**Selection of crystals of space group I4mm with a given transverse speed of sound**

Which of 10 crystals of space group I4mm has a transverse speed of sound of 2.293 km/s, within 0.100 km/s? The transverse speed of sound is calculated with PBEsol in the unnamed plane-wave code, one candidate at a time. The following table gives each candidate with its mean nearest-neighbour distance, taken from earlier calculations.

```
candidate   mean nearest-neighbour distance (Å)
NbVMo                                      2.67
Ac4Br3ClO4                                 2.75
SrRhGe3                                    2.59
SrPdGe3                                    2.65
Cs2PtClF5                                  2.27
BaAl3Cu                                    2.71
Fe2Si3Ge                                   2.34
Ti2MoCN2                                   2.09
Th4SeS3O4                                  2.58
TiTaNbN3                                   2.12
```

For crystals of space group I4mm, earlier results indicate that the transverse speed of sound is mostly lower where the mean nearest-neighbour distance is larger. The choice of candidates follows this.

1. A first calculation for SrRhGe3 gives 2.439 km/s.
2. The value is too high, so we turn to SrPdGe3, whose mean nearest-neighbour distance is larger at 2.65 Å. Its result is 2.242 km/s.

This crystal satisfies the tolerance and is the one looked for, and the search concludes after two runs.